**Strain along [100] under uniaxial stress needed for a given uniaxial stress of TiTaPb2O6 (P4/mmm)**

Which strain along [100] under uniaxial stress gives TiTaPb2O6 (P4/mmm) a uniaxial stress of -2.25 GPa, within 0.30 GPa? Runs with PBEsol in Quantum ESPRESSO are used to find it. Runs are available only at -1, -0.5, +0.5 and +1 %.

Starting at -1 %, the calculation gives -3.17 GPa. The last result was too low. The next setting was chosen on the side indicated by a known effect. That effect is that more stretching needs more tensile stress. With -0.5 %, the value is -1.53 GPa. The search ends without a match. The target of -2.25 GPa falls between the results for -1 % and -0.5 %. These are adjacent settings. Neither is within the tolerance. -0.5 % comes closest, at -1.53 GPa. Interpolating linearly gives about -0.72 %.